For YAgTeS (Pmm2), which biaxial strain in the (001) plane gives a volume per atom of 24.800 Å³, within 0.040 Å³? Each run is a PET-OMat-S+D3(BJ) calculation in UPET 0.3.1. The set of possible settings is fixed. It consists of -2, -1, 0, +1 and +2 %.

The search begins at -1 %, with a result of 24.358 Å³. Because stretching a crystal usually gives it more volume and the current value is too low, the next setting to try is 0 %. This yields 24.573 Å³. From the last two runs, a straight line puts the target at about +1.1 %. At +1 % the value is 24.786 Å³. The tolerance is met. The search stops here.

Below is every run from the text above, in the order of calculation.

| strain (%) | volume per atom (Å³) |
|---|---|
| -1 | 24.358 |
| 0 | 24.573 |
| 1 | 24.786 |